For TiWN (Cm), the biaxial strain in the (001) plane is sought at which the mean nearest-neighbour distance equals 2.0648 Å within a tolerance of 0.0009 Å. The calculations use r2SCAN in VASP. At settings other than -2.25, -1.5, -0.75 and 0 %, no runs could be done.

A first run is made at 0 %. It gives 2.0771 Å.

The current result is too high, and stretching a crystal usually moves its atoms apart. This fixes the side on which the next setting is chosen. At −0.75 % the calculation gives 2.0711 Å.

A linear estimate from the last two results places the target near −1.54 %. The run is made at −1.5 %, the closest available setting, and yields 2.0651 Å.

This lies within the tolerance, and the search ends after three runs.

The runs are summarized below in the order in which they were performed.

```json
[
  {"strain (%)": 0, "mean nearest-neighbour distance (Å)": 2.0771},
  {"strain (%)": -0.75, "mean nearest-neighbour distance (Å)": 2.0711},
  {"strain (%)": -1.5, "mean nearest-neighbour distance (Å)": 2.0651}
]
```